# Searching crystals of three elements for a given effective hole mass

The search covers 13 crystals of three elements. For each candidate, SIESTA 5.4.2 calculates the effective hole mass with WC. The target is 0.32 mₑ, with a tolerance of 0.07 mₑ. The crystal structures were relaxed beforehand with PBEsol.

Each candidate has a band gap from earlier calculations. These values are collected in the following table.

| candidate | structure | band gap (eV) |
|---|---|---|
| AlInP2 | P3m1 | 1.378 |
| YNbO4 | P2/c | 3.327 |
| ScAlO3 | R3c | 4.717 |
| Sn2Se3S | C2 | 1.163 |
| YAlO3 | Imma | 4.353 |
| SiP2O7 | P6_3/m | 6.066 |
| Sc2SeO2 | I4/mmm | 1.196 |
| Zn4CdSe5 | R3m | 0.952 |
| Sc3Ga2N5 | C2/m | 1.057 |
| ScGaN2 | R-3m | 1.366 |
| Al3InO6 | Cm | 3.064 |
| Ga5As4P | R3m | 0.721 |
| GaIn4P5 | R3m | 0.547 |

For crystals of three elements, earlier results show a trend. Where the band gap is larger, the effective hole mass is mostly larger. The choice of candidates follows this trend.

1. The first candidate is ScGaN2. Its effective hole mass comes out as 0.63 mₑ.
2. This result is too high. The next candidate therefore has a smaller band gap. It is Ga5As4P, with a band gap of 0.721 eV. Its result is 0.10 mₑ.
3. A linear estimate from the last two results points to a band gap of about 0.989 eV. The closest remaining candidate is Zn4CdSe5, with 0.952 eV. Its result is 0.31 mₑ.

This is the crystal the search was looking for. It was found after three runs.